A wanted defect formation energy sought among point defects in crystals that contain zinc

Which of 15 point defects in crystals that contain zinc has a defect formation energy of 3.98 eV, within 0.20 eV, is determined with r2SCAN in VASP 6.6.1, the defect formation energy being calculated for one candidate at a time. Values of the outward shift of the neighbours, obtained in earlier calculations, are given for each candidate in the following table.

\begin{tabular}{lrrr}
\hline
candidate & crystal structure & defect & mean outward shift of neighbours (Å) \\
\hline
MgZn3O4 & Amm2 & Zn vacancy (site 2 of 2), cell of 31 atoms & 0.211 \\
Zn2SeS & P-4m2 & Se-on-S antisite, cell of 32 atoms & 0.088 \\
ZnAl2S4 & spinel & Al vacancy, cell of 27 atoms & 0.099 \\
Zn2TeSe & R3m & Se vacancy, cell of 27 atoms & -0.003 \\
Zn6Te5Se & P31m & Te vacancy (site 1 of 2), cell of 35 atoms & -0.337 \\
Zn4Si3GeN8 & P1 & Zn vacancy (site 1 of 4), cell of 31 atoms & 0.125 \\
Mg2ZnHgO4 & P4/mmm & Mg vacancy, cell of 31 atoms & 0.209 \\
Sr4MgZnN4 & Cmmm & Sr vacancy (site 2 of 2), cell of 29 atoms & 0.213 \\
ZnCu2O4 & I4\_1/a & Cu-on-Zn antisite, cell of 28 atoms & -0.069 \\
Ba3ZnRu2O9 & P-3m1 & O vacancy (next to 2 Ru), cell of 29 atoms & 0.147 \\
ScZn & CsCl type & Zn-on-Sc antisite, cell of 32 atoms & -0.058 \\
ZnCd3S4 & Cm & S-on-Cd antisite (site 2 of 3), cell of 32 atoms & 0.187 \\
ZnCdTe2 & P3m1 & Zn vacancy, cell of 35 atoms & -0.080 \\
MgZn2S3 & I-4m2 & S vacancy (next to 4 Zn), cell of 29 atoms & -0.240 \\
Mg5ZnO6 & P31m & Mg vacancy (site 1 of 2), cell of 35 atoms & 0.218 \\
\hline
\end{tabular}

For point defects in crystals that contain zinc, a larger outward shift of the neighbours has mostly been found together with a higher defect formation energy. The next candidate is chosen on this basis. For the Mg vacancy in Mg5ZnO6, taken first, the defect formation energy is found to be 9.31 eV. This is too high, so a crystal with a smaller outward shift of the neighbours is taken next: the S vacancy in MgZn2S3, with -0.240 Å. It gives 4.18 eV. This crystal is therefore the one sought, and the search is ended.